The pressure required for In4NiCu7 (P-3m1) to have a lattice parameter c of 10.767 Å, within a tolerance of 0.020 Å, is found through a series of PET-OMat-S calculations in UPET. Calculations are available only at the settings 0, 4, 8, 12 and 16 GPa.

A first calculation at 0 GPa yields 10.894 Å. It is known that pressure usually shortens the lattice parameters. As the result so far is too high, the search moves to 8 GPa, where the value is 10.640 Å. Following a straight line through the two latest results leads to about 4.0 GPa. The nearest setting, 4 GPa, produces 10.755 Å. This is within the tolerance, and the search ends after three runs.